**Workflow record: density of TaSe2 (CdI2 type) controlled by biaxial strain in the (0001) plane**

At which biaxial strain in the (0001) plane would the density of TaSe2 (CdI2 type) come to 9.53 g/cm³, within 0.03 g/cm³? This was determined by LDA calculations in SIESTA. The workflow allowed runs at -4.5, -3, -1.5 and 0 % and at no other settings.

The search began at 0 %, which gave 9.14 g/cm³.

The current value was too low, and stretching a crystal usually lowers its density. Accordingly, -1.5 % was chosen as the next setting. Its run gave 9.33 g/cm³.

A straight line through the last two runs reached the target at about -3.1 %. The nearest setting available was -3 %, which gave 9.53 g/cm³.

This was within the tolerance of the target, and the search ended after three runs.